Finding the biaxial strain in the (001) plane that gives CsF (rock salt) a chosen minimum direct gap

Which biaxial strain in the (001) plane yields a minimum direct gap of 5.66 eV (within 0.01 eV) for CsF (rock salt)? We answer with PBEsol calculations in Elk. A relaxation with r2SCAN provides the crystal structures used here. Only -3, -2, -1 and 0 % are available as settings for the runs.

The first run, at -3 %, gives 5.52 eV. We start at the end of the available settings, and the value comes out too low. The remaining settings all lie on one side, so we take -1 % next and find 5.64 eV. The direction is right, the step too small. At 0 %, further on, we obtain 5.66 eV. We accept this result, since it falls within the tolerance around the target 5.66 eV. The search ends after three runs.